We want to find, among 11 films that contain aluminium, one with an ionisation energy of 6.95 eV, give or take 0.06 eV. I calculate the ionisation energy with PBE+D3(BJ) in VASP 6.6.1 for one candidate after the other. I should mention that the geometries were relaxed with PBE before these calculations were done.

We already have the band gap of each candidate from earlier calculations. I have listed them here:

```
candidate          crystal structure                     film  band gap (eV)
Al4SiC2(11-20)                     –   7 Å, Si at the surface          0.300
AlInSbP(11-20)                  P3m1                    8.5 Å          0.935
AlCuH4(100)                     Cmmm                    5.9 Å          0.625
AlInO3(001)                     C2/m                   17.6 Å          0.956
AlAgSeS(010)                      Cc                    4.2 Å          2.718
Al2O3(11-20)                    R-3c                    7.2 Å          3.179
Al2InAsP2(010)                     –  12 Å, As at the surface          1.027
Al5As2P3(11-20)                  R3m                    5.9 Å          0.366
Al2GaInP4(010)                    Cm                    9.9 Å          1.125
AlGa2As3(11-20)                 P3m1                    8.1 Å          1.106
AlIn2SbAs2(11-20)               P3m1                    6.6 Å          0.515
```

Earlier results for films that contain aluminium show that those with a larger band gap mostly have a higher ionisation energy, so I used that to guide the choice.

The first calculation, for AlAgSeS(010), gave 6.21 eV. Since the result is below the target, I moved to a larger band gap and took Al2O3(11-20) (3.179 eV), which gave 6.92 eV. Since that is close enough to 6.95 eV, this crystal is the one the search was meant to find, and the search ends after two runs.